We look for the biaxial strain in the (010) plane at which In2TeSe (Fmmm) has a volume per atom of 29.579 Å³. A deviation of up to 0.050 Å³ is accepted. Each run is a vdW-DF-cx calculation with SIESTA. Runs are only possible at -2.25, -1.5, -0.75 and 0 %.

The search begins at 0 %, with a result of 30.139 Å³.

So far the result is too high. From physics, stretching a crystal usually gives it more volume. The next setting is chosen on the side this points to. −0.75 % gives 29.847 Å³.

A straight line through the last two points hits the target near −1.44 %. Running at −1.5 %, the closest setting, gives 29.569 Å³.

That is close enough to 29.579 Å³. We stop after three runs.